# Search among crystals that contain rhenium for a given Debye temperature

Candidates are 14 crystals that contain rhenium. Want Debye temperature at 301 K, within 6 K. MACE-MPA-0 in MACE, one at a time.

Candidates and their mean atomic mass, known in advance:

```
candidate           mean atomic mass (u)
Pt3Re (I4/mmm)                     192.9
Sr2LiReO6 (Fm-3m)                   46.4
MnReSb8 (P1)                       121.5
TaNb2Re (P2/m)                     138.2
AlRe3 (R-3m)                       146.4
Re2SbS2 (P2_1/m)                   111.7
La2ReO5 (P4/n)                      68.0
Ca2LiReO6 (Fm-3m)                   36.9
MnAl2Re3 (Amm2)                    111.3
ReMo4 (C2/m)                       114.0
ReW2O9 (P-3m1)                      58.2
Ba2LiReO6 (Fm-3m)                   56.4
FeNi5PdRe (P4/mmm)                  80.2
Mn2ReSnC (P4/mmm)                   85.4
```

Earlier results on crystals that contain rhenium: as the mean atomic mass rises, the Debye temperature mostly falls. A higher mean atomic mass usually means a lower Debye temperature. This guides which candidate to try.

1. Started with MnAl2Re3. Got 397 K.
2. The value is too high. With a higher mean atomic mass of 146.4 u, AlRe3 is next and gives 286 K.
3. From the last two results, a straight line points to a mean atomic mass of about 141.7 u. Ran TaNb2Re (138.2 u): 315 K.

Search stopped. The results so far and the search rule say the wanted crystal should have a mean atomic mass between 138.2 u and 146.4 u. No untried candidate falls in that range. Closest result: TaNb2Re, with 315 K.